We set out to find which pressure gives As2Se3 (C2/m) a band gap of 0.45 eV, within 0.01 eV, by calculating with MS-B86bl in VASP 6.6.1. Each structure had first been relaxed with HSE06+D3, a separate method from that used for the calculations themselves. The choice is limited, as the calculations can be carried out only at 0, 1.5, 3 and 4.5 GPa.

The first run, at 0 GPa, gives 0.68 eV.

The search began at an extreme setting, and the result came out too high. That leaves settings on one side only. Trying 3 GPa next gives 0.59 eV.

We are heading the right way but have not gone far enough, so 4.5 GPa comes next. It gives 0.45 eV.

Close enough to the target of 0.45 eV, that result ends the search.